Finding a target band gap among crystals of space group Cm

We search 11 crystals of space group Cm for a band gap of 2.36 eV, within 0.09 eV, running r2SCAN in VASP on a single candidate at each step. Before these calculations, we relax all crystal structures with PBEsol.

The following table gives the mean atomic mass of the candidates, known before the search.

| candidate | mean atomic mass (u) |
|---|---|
| HfTi3O8 | 38 |
| Al3GaIn2N6 | 39 |
| Si3Ge5Sn2 | 68 |
| Si10GeSn | 39 |
| HfMoAs4 | 96 |
| Si3SnC4 | 31 |
| Al3In2Sb2P3 | 65 |
| MgZn2CdSe3S | 67 |
| AlGa2BP4 | 38 |
| Al2GaSb2As | 74 |
| Ge2Sb2Te3Se2 | 103 |

Earlier results for crystals of space group Cm show that those with a higher mean atomic mass mostly have a smaller band gap. This guides the choice of the next candidate. The first candidate is HfMoAs4, with a band gap of 0.00 eV. To bring the result up toward the target, we choose a lower mean atomic mass: Si10GeSn with 39 u, giving 0.47 eV. Since the value is too low, the next choice is Si3SnC4, with a lower mean atomic mass of 31 u. The calculation returns 2.33 eV. The search therefore ends with this crystal as the one sought.